# Tuning the formation energy of ZrHfSeS5 (single layer) by share of S replaced by O

This entry determines the share of S replaced by O at which the formation energy of ZrHfSeS5 (single layer) reaches −2.3394 eV/atom, within 0.0400 eV/atom, using PBE calculations in VASP. Calculations are available only at the following settings: 0, 40, 60, 80 and 100 %.

The search begins at 40 %, with a result of −1.4986 eV/atom. Since one run cannot show the direction, a second is made at 60 % after this high value. It returns −1.7607 eV/atom. The direction was right but the step too small. At 80 %, further on, the result is −2.2361 eV/atom. A further step in the same direction, to 100 %, returns −2.3315 eV/atom. With that, the result lies within the tolerance, and the search stops after four runs.